Our goal here: a band gap of 0.679 eV for ZrHf2S6 (C2/m), within 0.020 eV, by choosing the right biaxial strain in the (001) plane. All runs are done with PBE+D3(BJ) in VASP 6.6.1. Calculations are limited to this set: -3, -1.5, 0, +1.5 and +3 %.

We start at 0 % and get 0.766 eV. That is too high. One run does not tell us which way to go, so we make a second run at +3 %, which gives 0.905 eV.

From the last two runs, a linear estimate puts the target at roughly -1.9 %. We run at -1.5 %, as close as we can get, and obtain 0.679 eV. This is within the tolerance of the target, so the search stops here.